To find the strain along [0001] under uniaxial stress at which CuAuSn2 (P-3m1) has a density of 10.248 g/cm³ (within 0.008 g/cm³), I ran PBEsol calculations in the unnamed code. Only -3.6, -2.4, -1.2 and 0 % are available as settings for the runs.

A first calculation at 0 % returns 10.190 g/cm³. So far the value is too low. The next setting follows from the fact that stretching a crystal usually lowers its density, which points to -1.2 %. Its result is 10.244 g/cm³. With this result inside the tolerance, the search is complete after two runs.